**Finding the biaxial strain in the (110) plane that gives Hg4TeSeS2 (P-4m2) a target mean nearest-neighbour distance**

We determine the biaxial strain in the (110) plane at which the mean nearest-neighbour distance of Hg4TeSeS2 (P-4m2) reaches 2.6264 Å within 0.0010 Å, using PBEsol calculations in VASP. Runs are available at 0, +1.2, +2.4 and +3.6 % and at no intermediate values.

We start at 0 % and obtain 2.6129 Å. The value so far is too low. Since stretching a crystal usually moves its atoms apart, the next run uses +1.2 % and gives 2.6179 Å. From a straight line through the two latest results, the target lies near +3.2 %. We use +3.6 %, the closest setting, and obtain 2.6291 Å. The target lies between the results at +1.2 % and +3.6 %, so +2.4 % is next. It gives 2.6234 Å. Although the target of 2.6264 Å falls between the results for +2.4 % and +3.6 %, neither neighbouring setting is within the tolerance. The nearest result, 2.6291 Å, comes from +3.6 %. Interpolating linearly gives an estimate of about +3.0 %.